Among 17 crystals that contain gallium, the search looks for a shear modulus of 35.11 GPa, allowing 1.00 GPa. Each candidate is calculated separately with PET-MAD-S 1.6 in UPET. Previous calculations provide the following mean nearest-neighbour distance for the candidates.

```
candidate       structure  mean nearest-neighbour distance (Å)
Al2Ga2P3N              Cm                                 2.12
Ga2CS                P3m1                                 2.07
CaZrGa2Pb2           Amm2                                 2.89
Al2GaIn5Sb2As6         Pm                                 2.58
AlGaInAs3              Cm                                 2.48
Ga2In4As3N3            Cm                                 2.22
Li4Mg8Ga3Ag         Pm-3m                                 2.84
Al2Ga2Sb3As           R3m                                 2.58
Al3Ga3Sb2As2P2         Pc                                 2.44
YSc8GaN10            P2/m                                 2.22
GaAl3As4               Pm                                 2.46
AlGa2InSb2As2          Pm                                 2.55
Ga2InAs3            I-4m2                                 2.50
LiGaF4              P-43m                                 1.79
Ga3P2N               P3m1                                 2.15
Al2Ga2SbP3           Amm2                                 2.41
Ga2AsP                R3m                                 2.39
```

Earlier results for crystals that contain gallium show that those with a larger mean nearest-neighbour distance mostly have a lower shear modulus. This guides the choice of candidates. For YSc8GaN10, the first candidate, the shear modulus is 144.28 GPa. Since the value is above the target, the search moves to a larger mean nearest-neighbour distance. Li4Mg8Ga3Ag, at 2.84 Å, yields 33.12 GPa. Below target, so the next candidate is Al2GaIn5Sb2As6, with a smaller mean nearest-neighbour distance of 2.58 Å. It gives 27.65 GPa. With Al2GaIn5Sb2As6, the value moved away from the target instead of toward it. The mean nearest-neighbour distance is only a rough guide. The search proceeds. Since the value is below the target, the search moves to a smaller mean nearest-neighbour distance. Ga2InAs3, at 2.50 Å, yields 34.62 GPa. This matches 35.11 GPa within the tolerance. The search ends here.